# Finding the strain along [001] under uniaxial stress at which SiC (zinc blende) has the wanted uniaxial stress

Using LDA in VASP, we search for the strain along [001] under uniaxial stress that brings the uniaxial stress of SiC (zinc blende) to -7.295 GPa, accepting any result within 0.800 GPa. We can run the calculation at -2.4, -1.2, +1.2 and +2.4 %, but not at settings between these values.

A first run at +2.4 % yields 8.130 GPa. Our current value was too high. Physics helps here: more stretching needs more tensile stress. That fixes the side of the next setting, +1.2 %, and the run there gave 3.993 GPa. The last two runs define a straight line that crosses the target at about -2.1 %. At -2.4 %, the closest setting we can use, the result is -7.478 GPa. The value is within the tolerance, and we stopped the search at this point, after three runs in total.